This search uses PBE+SOC in GPAW 26.7.0 to find the strain along [111] under uniaxial stress at which CdS (zinc blende) reaches a band gap of 1.018 eV within 0.009 eV. Keep in mind that a different method, PBEsol, was used to relax the crystal structures before these calculations were done. Keep in mind that the search is limited to the settings 0, +1.2, +2.4 and +3.6 %, because runs can only be carried out at these.

The first run, at 0 %, gives 1.110 eV.

With the starting setting at one extreme and its result too high, the remaining options all lay in one direction. Following that direction, +2.4 % was run next and gave 1.037 eV.

We are closer but not there yet. Continuing in the same direction to +3.6 %, we find 0.990 eV.

Here the search stops without success. Settings +2.4 % and +3.6 % sit next to each other, and their results fall on either side of 1.018 eV, but neither is close enough. The nearer one is +2.4 %, which gave 1.037 eV. Drawing a straight line between the two results puts the target at roughly +2.9 %.